### Searching among crystals of four elements for a set value of minimum direct gap

The question is which of 11 crystals of four elements has a minimum direct gap of 1.6 eV, within 0.1 eV. The minimum direct gap is calculated one candidate at a time with PBEsol+D3(BJ) in GPAW. Structural relaxation was done separately, using r2SCAN. The known mean atomic mass of each candidate is given in the following table.

```
candidate	structure	mean atomic mass (u)
Cd4Te2SeS	P-42m	102.0
MgZn2CdO4	P3m1	41.4
Na2SrSiS4	I-42m	36.2
Ag6SbPSe6	R3	91.0
Al2Ga4As3P3	P1	54.2
NaLaSn2O6	P4/mmm	49.5
Cu2B2SeS3	C2	40.5
Cd5HgSeS5	P31m	83.5
Al2Ga6AsP7	P3m1	47.8
MgCd5Se3S3	P3m1	76.6
Li2MgGeSe4	I-42m	53.3
```

The choice of candidates follows a trend seen in earlier results for crystals of four elements. In these, a higher mean atomic mass usually comes with a smaller minimum direct gap.

We start with MgCd5Se3S3. The calculation gives 0.8 eV. The result falls short of the target. So we choose Li2MgGeSe4, whose mean atomic mass is lower at 53.3 u. Its result is 1.7 eV. This crystal fulfils the target of 1.6 eV. The search is complete.